# Search among crystals that contain gallium for a target band gap

Sought: one of 10 crystals that contain gallium with a band gap of 0.849 eV, within 0.100 eV. Candidates are calculated one at a time with HSE06 in PySCF 2.15.1. All calculations used structures relaxed earlier with PBEsol.

Known mean atomic mass of the candidates:

| candidate | mean atomic mass (u) |
|---|---|
| GaBN2 (P3m1) | 27.1 |
| Sc2GaN3 (P-3m1) | 33.6 |
| Ga3AlAs4 (Amm2) | 67.0 |
| AlGaInAs3 (P3m1) | 72.7 |
| Al2GaBSb4 (Pmm2) | 77.7 |
| GaN (wurtzite) | 41.9 |
| Ga4SbAs2P (Pmm2) | 72.7 |
| GaIn2Sb2As (P3m1) | 103.0 |
| GaInN2 (P3m1) | 53.1 |
| GaTlSb2 (P-4m2) | 129.4 |

For crystals that contain gallium, earlier results link a higher mean atomic mass to a smaller band gap in most cases. The choice follows this rule. Starting with GaN gives a band gap of 3.038 eV. Too high. Next is a crystal with a higher mean atomic mass: Al2GaBSb4, at 77.7 u. It gives 0.780 eV. That is close enough to the target, and this crystal is the one looked for.